For CuAgS (Cmcm), the minimum direct gap depends on strain along [100] under uniaxial stress. Which value gives 1.36 eV, within 0.03 eV? HSEsol calculations in VASP decide. The structures were relaxed beforehand with r2SCAN, a different method. Each run must use one of the listed settings. These are -2.4, -1.2, 0, +1.2 and +2.4 %.

First try: 0 %. This gives 1.06 eV. This falls short of the target. A single point cannot show the way. At +1.2 %, the second run gives 1.22 eV.

A straight line through the last two runs reaches the target near +2.3 %. The closest available setting is +2.4 %. It gives 1.36 eV. This is within the tolerance. The search ends.